### Searching crystals of space group P3m1 that contain nitrogen for a crystal with the wanted density

The question is which of 11 crystals of space group P3m1 that contain nitrogen has a density of 10.471 g/cm³, within 0.300 g/cm³. I calculate the density with PBE in VASP, one candidate at a time.

Each candidate's mean atomic mass, already known beforehand, is in the table below.

| candidate | mean atomic mass (u) |
|---|---|
| HgSiSbN | 91.1 |
| Ga8P3N5 | 45.0 |
| GaAl3N4 | 25.8 |
| Al3B3PN5 | 17.9 |
| ZrTa3Nb4N8 | 69.9 |
| YAlInN3 | 45.5 |
| AlGa3SbN3 | 50.0 |
| Hf2TiC2N | 73.8 |
| TiW4CN4 | 85.1 |
| AlGa7N8 | 39.2 |
| Al3In3B2N8 | 34.9 |

Earlier results for crystals of space group P3m1 that contain nitrogen show that those with a higher mean atomic mass mostly have a higher density, and I use that to guide the choice. For AlGa3SbN3, the first candidate, the density comes out at 5.360 g/cm³. The result falls short, so a crystal with a higher mean atomic mass comes next. For TiW4CN4 (85.1 u) I get 13.661 g/cm³. Going by a straight line through the last two results, the target lies near a mean atomic mass of 71.6 u. The closest remaining candidate is ZrTa3Nb4N8, at 69.9 u, which gives 10.662 g/cm³. This meets the target 10.471 g/cm³ within the tolerance, and the search ends with this crystal.